The task is to find, among 13 crystals of space group I-4, one with a mean nearest-neighbour distance of 2.515 Å within 0.040 Å. Candidates are calculated one after another using PBEsol in VASP. The mean atomic mass needs no calculation, as it is known for all candidates. It is shown in the table below.

```
candidate    mean atomic mass (u)
BaLiAgGeSe4                  80.1
BAsO4                        25.0
Zn2SiSnBi4                  139.2
TlGe2AsN4                    60.1
Be2SiSnSb4                   81.5
Fe2NiB                       45.3
Ga5Sb4N                      85.0
Li2AlInS4                    35.5
CrAgMoBiO8                   49.4
VAg4O4                       60.7
ZnIn2Te4                    115.1
MgZnPb2Sb4                  123.9
AlGaIn2P4                    56.3
```

Earlier results for crystals of space group I-4 show that those with a higher mean atomic mass mostly have a larger mean nearest-neighbour distance, and we use this to guide the choice.

The first candidate is BAsO4, whose mean nearest-neighbour distance comes out at 1.513 Å.

The value lies below the target, and the next choice is therefore MgZnPb2Sb4, with a higher mean atomic mass of 123.9 u. Its result is 2.723 Å.

A straight line through the last two results puts the target at a mean atomic mass of about 106.9 u. Of the remaining candidates, ZnIn2Te4 comes nearest (115.1 u), and it gives 2.696 Å.

From a straight line through the two most recent results, we need a mean atomic mass of about 56.1 u. AlGaIn2P4, with 56.3 u, is the closest of the remaining candidates and gives 2.408 Å.

The last two results, joined by a straight line, point to a mean atomic mass near 78.1 u. We therefore try BaLiAgGeSe4 (80.1 u), the nearest remaining candidate, and obtain 2.550 Å.

As this falls within the tolerance, the search ends with this crystal, after five runs in total.